The question here is at which strain along [100] under uniaxial stress the uniaxial stress of Ti2Ni2Si3Ge (Pm) reaches −3.08 GPa, within 0.30 GPa. We answer it with PBE calculations in VASP. We can run the calculation at -2, -1, +1 and +2 %, and at no other setting.

We start at +2 % and obtain 3.28 GPa.

The result so far is too high, and more stretching needs more tensile stress. On that basis the search continues with +1 %, which returns 1.64 GPa.

Drawing a straight line through the last two results, we expect the target at about −1.9 %. The nearest setting we can use is −2 %, and it gives −3.11 GPa.

The result lies within the tolerance, which completes the search after three runs.